The search covers 12 crystals that contain nickel, looking for a density of states near the Fermi level of 0.12 states/eV per atom give or take 0.03 states/eV per atom. Each candidate is calculated in turn, with MS2 in VASP. Crystal structures were relaxed with r2SCAN before these calculations.

The candidates, with their known mean atomic mass:

```
candidate           mean atomic mass (u)
NiRh2 (Immm)                          88
NiAu3Sn4 (P2/m)                      141
Ni2IrSi6 (I4/mmm)                     53
Ni4SiGe (P-6m2)                       56
ZrHf2NiSi4 (Pm)                       77
CoNi2Si6 (I4/mmm)                     38
FeNi3 (Cu3Au type)                    58
CoNiPt2Si4 (Pm)                       78
Ta2Ni (I4/mcm)                       140
Ni2PtSi6 (I4/mmm)                     53
LaNi2Sn2 (I4/mmm)                     99
Nb2NiPt (P2/m)                       110
```

For crystals that contain nickel, earlier results link a higher mean atomic mass with a higher density of states near the Fermi level in most cases. That trend steers the choice of candidate. The search starts with ZrHf2NiSi4, whose density of states near the Fermi level comes out at 0.50 states/eV per atom. Too high. The next candidate should have a lower mean atomic mass, so CoNi2Si6 (38 u) is tried. It gives 0.14 states/eV per atom. The crystal matches the target of 0.12 states/eV per atom, so no further crystals need checking.